Goal: a lattice parameter a of 4.534 Å for Ti (P6/mmm), within 0.003 Å, by choice of share of Ti replaced by Hf. The runs are done with PBEsol in VASP. The calculations can be set up for the following settings and no others: 0, 2.78, 5.56 and 11.11 %.

The search begins at 0 %, with a result of 4.506 Å. The first result, taken at an end of the range, was too low. This leaves only one direction open. Running with 5.56 % gives 4.533 Å. This falls within the tolerance. The search is complete after two runs.